The band gap of 14 crystals of three elements is calculated one by one with PBE0@PBE in GPAW until one comes within 0.20 eV of 2.34 eV. All structures used here had first been relaxed with PBE.

The candidates are listed below together with their known mean atomic masses.

```
candidate         structure  mean atomic mass (u)
Cd4TeS3               P-43m                    84
K3GaP2                 C2/c                    41
YAlO3              P6_3/mmc                    33
Rb2TeCl6              Fm-3m                    57
BaMoO4               I4_1/a                    50
SiGeO4                F-43m                    27
LaAlO3     cubic perovskite                    43
Na3Ag2Cl5              C2/m                    46
BaBe3O4               P-62c                    29
Cs3Sb2Cl9              P321                    69
NaAuF4               I4/mcm                    49
MgZn6O7                  Cm                    38
SiPbC2                  R3m                    65
Cs2HgO2              I4/mmm                   100
```

Since earlier results for crystals of three elements show that those with a higher mean atomic mass mostly have a smaller band gap, the mean atomic mass of each candidate offered a guide to where its band gap would lie.

The first candidate is BaBe3O4, and its band gap comes out as 6.64 eV. The result is too high. Turning to a higher mean atomic mass, the next candidate is Cd4TeS3 (84 u), which gives 2.20 eV. With this, the search has found the crystal it was looking for after two runs.